Finding the pressure that gives K2TaNbO6 (P4/mmm) a chosen band gap

The task: find the pressure at which K2TaNbO6 (P4/mmm) has a band gap of 2.035 eV, within 0.005 eV. We calculate with rSCAN in VASP. The structures come from an earlier relaxation with PBEsol. We treat the settings as a discrete list: 0, 2, 4 and 8 GPa. A run at any value outside this list is not possible.

A first calculation at 0 GPa gives 1.982 eV. Our first choice is the setting at one end of the range, and the result is too low. Only one side is left to search. We continue with 2 GPa, which gives 2.008 eV. The last two runs, joined by a straight line, put the target at about 4.1 GPa. We take 4 GPa as the nearest setting and find 2.033 eV. This result meets the target within the tolerance, and the search ends.